On the surface energy of films with (11-20) faces and the search for a target value

Among 10 films with (11-20) faces, we seek one with a surface energy of 0.82 J/m² within 0.05 J/m². The surface energy is calculated for one candidate at a time with PET-OMAD-S in UPET.

The mean nearest-neighbour distance of each candidate, known from earlier calculations, is listed below.

<table>
<tr><th>candidate</th><th>crystal structure</th><th>film</th><th>mean nearest-neighbour distance (Å)</th></tr>
<tr><td>MgSnN2(11-20)</td><td>P3m1</td><td>5.1 Å</td><td>2.004</td></tr>
<tr><td>Al2SbAs(11-20)</td><td>P3m1</td><td>4.2 Å</td><td>2.467</td></tr>
<tr><td>CdPbTeSe(11-20)</td><td>R3m</td><td>4.3 Å</td><td>2.706</td></tr>
<tr><td>HfCu2P2(11-20)</td><td>P-3m1</td><td>9.4 Å</td><td>2.335</td></tr>
<tr><td>MgZnO2(11-20)</td><td>R3m</td><td>8.2 Å</td><td>1.918</td></tr>
<tr><td>ZnAl3C3(11-20)</td><td>R3m</td><td>8.4 Å</td><td>1.956</td></tr>
<tr><td>NiS(11-20)</td><td>NiAs type</td><td>8.5 Å</td><td>2.236</td></tr>
<tr><td>InSb(11-20)</td><td>wurtzite</td><td>4.6 Å</td><td>2.782</td></tr>
<tr><td>Zn3CdO4(11-20)</td><td>P3m1</td><td>5.0 Å</td><td>1.923</td></tr>
<tr><td>Hf2SN2(11-20)</td><td>P6_3/mmc</td><td>3.6 Å</td><td>2.105</td></tr>
</table>

Among films with (11-20) faces, previous calculations indicate that a larger mean nearest-neighbour distance generally accompanies a lower surface energy, and the selection is made accordingly.

The initial candidate, MgSnN2(11-20), returns a surface energy of 1.45 J/m².

The result being too high, the search proceeds to HfCu2P2(11-20), whose mean nearest-neighbour distance of 2.335 Å is larger. It returns 1.28 J/m².

With the result too high, Al2SbAs(11-20) is selected for its larger mean nearest-neighbour distance (2.467 Å). Its calculated value is 0.56 J/m².

We report a negative outcome for this search. The available results, together with the rule used to guide it, place the mean nearest-neighbour distance of the wanted crystal between 2.335 Å and 2.467 Å. No candidate that remains untested falls in this window. Among the crystals evaluated, Al2SbAs(11-20) came closest, with 0.56 J/m².